## Matching a wanted work function within films with (100) faces that contain bismuth

Using GPAW 26.7.0 with PBEsol, we calculate the work function of 14 films with (100) faces that contain bismuth one by one until one comes to 4.065 eV, within 0.050 eV.

Below is the mean nearest-neighbour distance of each candidate, as obtained in earlier calculations.

```
candidate        crystal structure                     film  mean nearest-neighbour distance (Å)
BiAs(100)                     C2/m                   14.4 Å                               2.7021
KMg3Hg2Bi3(100)                  –   7 Å, Hg at the surface                               3.0548
InAg3Bi2(100)                    –   7 Å, Bi at the surface                               2.8468
CuAuBi(100)                 P4/nmm                    4.2 Å                               2.6583
Ta3BiAs2P3(100)                  –  12 Å, Bi at the surface                               2.5676
In5Bi3Sb2(100)                   –  12 Å, Sb at the surface                               3.0173
Bi2SeO2(100)                I4/mmm                    5.8 Å                               2.3866
In5Bi3As2(100)                   –  12 Å, As at the surface                               2.8662
KZnBi(100)                  P4/nmm                   11.8 Å                               2.9886
Ti2Ge2BiSb(100)                  –   7 Å, Bi at the surface                               2.6913
PtBi2(100)                  I4/mmm                    8.5 Å                               2.8426
Ba2Bi(100)                  I4/mmm                    7.8 Å                               3.5508
InBi(100)                   P4/nmm                    9.7 Å                               3.0972
Bi2SO2(100)                 I4/mmm                    5.7 Å                               2.3604
```

The choice is guided by earlier results for films with (100) faces that contain bismuth: where the mean nearest-neighbour distance is larger, the work function is mostly smaller.

The first result, for Bi2SO2(100), is 4.324 eV. Since the value is above the target, we turn to Ta3BiAs2P3(100), with a larger mean nearest-neighbour distance of 2.5676 Å. It returns 4.488 eV. Ta3BiAs2P3(100) did not follow the expected trend: its result lies further from the target. Other factors besides the mean nearest-neighbour distance matter, and the search continues. To bring the value down, the next candidate has a larger mean nearest-neighbour distance. This is PtBi2(100) at 2.8426 Å, giving 4.457 eV. Too high. The next choice is KMg3Hg2Bi3(100), whose mean nearest-neighbour distance of 3.0548 Å is larger, and its result is 4.379 eV. This is too high, so the next candidate has a larger mean nearest-neighbour distance: InBi(100), with 3.0972 Å. It gives 4.048 eV. This is within the tolerance, so this crystal is the one sought.